Searching crystals of space group P4/mmm for a given effective hole mass

Here the task is to find, among 11 crystals of space group P4/mmm, a crystal whose effective hole mass is 0.44 mₑ, with a tolerance of 0.05 mₑ. Each candidate is calculated separately with PBE, running VASP 6.6.1. Earlier calculations give me the minimum direct gap for each candidate, as follows.

```
candidate	minimum direct gap (eV)
Na6IBrO2	1.90
YAlN2	0.30
Ba3CdP2O	0.64
Ti3SnPb2O9	1.38
K2SnPbI6	0.82
Rb2SnPbCl6	1.42
Li6Se2ICl	3.53
Hf3SnO8	1.74
LaZr2CuO6	1.14
TiSiPb2O6	1.46
CsSnIBrCl	0.44
```

I rely on a pattern seen earlier for crystals of space group P4/mmm: those with a larger minimum direct gap mostly show a larger effective hole mass.

1. I start with Ba3CdP2O, whose effective hole mass comes out at 0.35 mₑ.
2. That is too low, so I turn to a crystal with a larger minimum direct gap: K2SnPbI6, at 0.82 eV. It gives 0.09 mₑ.
3. The result for K2SnPbI6 moved away from the target, against the rule of thumb, so the minimum direct gap is not all that matters. I carry on with the search. Since the value lies below the target, I choose a crystal with a larger minimum direct gap. This is Ti3SnPb2O9 (1.38 eV), which gives 0.45 mₑ.

That meets the target 0.44 mₑ within the tolerance, so the search ends with this crystal.